Screening crystals of three elements for a target minimum direct gap

Which of the 11 crystals of three elements has a minimum direct gap of 4.837 eV, to within 0.100 eV? The minimum direct gap is calculated for one candidate at a time with r2SCAN+D3(BJ)-ATM in the unnamed code.

The candidates, with their known values of mean atomic mass, are as follows.

| candidate | structure | mean atomic mass (u) |
|---|---|---|
| CuScO2 | P6_3/mmc | 35.12 |
| MgSnO3 | R-3 | 38.20 |
| ScNbO4 | P-4m2 | 33.64 |
| TaNO | P2_1/c | 70.32 |
| Sc3GaO6 | R3 | 30.06 |
| BaSrTe2 | R-3m | 120.04 |
| NbBiC2 | P6_3mc | 81.48 |
| InAgSe2 | I-42d | 95.16 |
| Zn4SeS3 | P3m1 | 54.58 |
| TiSiO4 | F-43m | 23.32 |
| K3TaO8 | I-42m | 35.52 |

For crystals of three elements, earlier calculations indicate that a smaller minimum direct gap mostly accompanies a higher mean atomic mass. The candidates are ranked accordingly.

We begin with K3TaO8, which gives 4.146 eV.

As the value falls short of the target, a crystal with a lower mean atomic mass is chosen next. This is TiSiO4, at 23.32 u, and the result is 4.805 eV.

This is the crystal the search was looking for, so it ends here.